### Screening crystals that contain scandium for a chosen volume per atom

The target is a volume per atom of 11.467 Å³, within 0.300 Å³. The candidates are 11 crystals that contain scandium. Each run uses PET-OMat-S in UPET on one candidate. For every candidate, the mean atomic mass is already known. It is given in the table below.

| candidate | mean atomic mass (u) |
|---|---|
| ScAlAs2 (R3m) | 55.45 |
| ScAl2GaO6 (P-3m1) | 26.46 |
| ScAl3N4 (Cm) | 22.74 |
| Sc2AlIn2N5 (R3m) | 41.66 |
| ScTaO4 (I4_1md) | 48.32 |
| ScPt2Sn (Heusler) | 138.46 |
| YSc2In2N5 (R3m) | 47.85 |
| Mg3ScAg4 (Im-3m) | 68.67 |
| Y4Sc2InBN8 (Pm) | 42.70 |
| Sc2CN (R-3m) | 28.98 |
| Sc2H2C (I-4m2) | 20.79 |

Among crystals that contain scandium, a higher mean atomic mass mostly goes with a larger volume per atom. The search uses this to pick candidates. Sc2CN is calculated first. It gives 12.200 Å³. This is above the target. The next crystal is ScAl3N4, whose mean atomic mass of 22.74 u is lower. It gives 11.580 Å³. The target of 11.467 Å³ is reached within the tolerance. This crystal is the answer, found after two runs.